We look for the isotropic strain at which the band gap of KNbO3 (P4mm) equals 1.34 eV, allowing a tolerance of 0.01 eV. The answer comes from calculations with PBE in the unnamed plane-wave code. Keep in mind that runs exist only for -0.28, 0, +0.38 and +5.01 %, so the answer must be one of these settings.

At 0 %, the starting point, the result is 1.60 eV. This is too high, and with only one run it is not yet clear which way to go. A second run is therefore made at +0.38 %, giving 1.58 eV. Drawing a straight line through the last two points gives about +4.94 % for the target. The nearest setting we can use is +5.01 %. It gives 1.34 eV. Since this lies within the tolerance, the search is finished.